Question: for which pressure is the maximum zone-centre phonon frequency without LO shift of GaIn3Se2S2 (P3m1) equal to 326.20 cm⁻¹, within 2.00 cm⁻¹? I settle it with calculations at the PET-MAD-S 1.6+D3(BJ) level in UPET 0.3.1. The settings available to me are 0, 1.5, 3 and 6 GPa, and nothing in between.

My first calculation is at 0 GPa, and the result is 295.77 cm⁻¹. Starting from the extreme setting gave a value that is too low, so I move inward to 3 GPa. The result is 312.04 cm⁻¹. A straight line through the last two runs reaches the target at about 5.6 GPa. The nearest available setting is 6 GPa, which gives 327.10 cm⁻¹. This is within the tolerance, so the search ends here after three runs.